Exercise: matching a defect formation energy within a set of gallium vacancies

Among 15 gallium vacancies, we search for one with a defect formation energy of 3.072 eV within 0.300 eV, calculating each candidate separately with PET-OMat-S in UPET.

For each candidate, the outward shift of the neighbours from earlier calculations is listed here.

```
candidate   crystal structure                                               defect  mean outward shift of neighbours (Å)
GaInSbAs                 P3m1          Ga vacancy (next to 4 As), cell of 31 atoms                                  −0.1
GaIn3AsN3                P3m1                         Ga vacancy, cell of 31 atoms                                   0.3
Al3Ga2InN6               P3m1           Ga vacancy (site 1 of 2), cell of 47 atoms                                   0.2
TiGa3                  I4/mmm           Ga vacancy (site 2 of 2), cell of 35 atoms                                   0.0
Ga3As2P                  P3m1           Ga vacancy (site 6 of 6), cell of 35 atoms                                  −0.2
CaGa2                P6_3/mmc                         Ga vacancy, cell of 23 atoms                                   0.0
AlGaSbAs                 P3m1                         Ga vacancy, cell of 35 atoms                                  −0.2
Ga3Sb2P                  P3m1          Ga vacancy (next to 4 Sb), cell of 23 atoms                                  −0.3
Ca2GaSn                  Amm2                         Ga vacancy, cell of 27 atoms                                  −0.1
ScAl2GaO6                  R3                         Ga vacancy, cell of 39 atoms                                   0.2
Ga2SbP                   P3m1  Ga vacancy (next to 1 P and 3 Sb), cell of 35 atoms                                  −0.4
LaGaO3                   R-3c                         Ga vacancy, cell of 29 atoms                                   0.1
YGa2N3                   P3m1           Ga vacancy (site 1 of 2), cell of 23 atoms                                   0.3
GaIn3P4                 P-43m                         Ga vacancy, cell of 31 atoms                                  −0.2
AlGaO3                    R3m           Ga vacancy (6-fold site), cell of 39 atoms                                   0.2
```

Among gallium vacancies, earlier results show that the defect formation energy is mostly higher where the outward shift of the neighbours is larger. This rule guides the search.

A first calculation on the Ga vacancy in LaGaO3 returns 8.154 eV. To bring the value down, the Ga vacancy in Ga3Sb2P is calculated (outward shift of the neighbours −0.3 Å, smaller): 1.709 eV. To bring the value up, the next candidate has a larger outward shift of the neighbours: the Ga vacancy in Ga3As2P (−0.2 Å). It returns 3.143 eV. Here we have found the crystal in question, and no further run is needed.